**A search over the strain along [100] under uniaxial stress for a target volume per atom of Al3As2P (I-4m2)**

The task is to find the strain along [100] under uniaxial stress that brings the volume per atom of Al3As2P (I-4m2) to 22.43 Å³, within 0.01 Å³. Each run is a calculation with PET-OMat-S in UPET. Calculations are available only at the following settings: -2.25, -1.5, -0.75 and 0 %.

The first setting is 0 %. It gives 22.61 Å³.

The current value is too high. We recall that stretching a crystal usually gives it more volume. This points to −0.75 % as the next setting, and the calculation gives 22.52 Å³.

A straight line through the two latest results suggests about −1.50 %. Since −1.5 % is the nearest setting, we run there. It gives 22.43 Å³.

This is within the tolerance. No further run is needed.

The runs described so far are gathered in the table below, in their original order.

```
strain (%)  volume per atom (Å³)
0                          22.61
−0.75                      22.52
−1.5                       22.43
```